Search over strain along [001] under uniaxial stress for a wanted transverse strain of Mn2Ag3Pd3 (I4mm)

The transverse strain of Mn2Ag3Pd3 (I4mm) is to reach 0.63 % within 0.06 %. The strain along [001] under uniaxial stress needed is found by calculations with PBE in Quantum ESPRESSO. Runs are possible only at -1.5, -0.75, +0.75 and +1.5 %.

Run 1 at +1.5 %: -0.53 %. Current value: too low. Because a crystal that is stretched in one direction usually shrinks across it, the search moves to -0.75 % and obtains 0.29 %.

A straight line through the last two results points to about -1.68 %. The nearest setting, -1.5 %, gives 0.60 %. That matches 0.63 % within tolerance, and the search stops here, after three runs.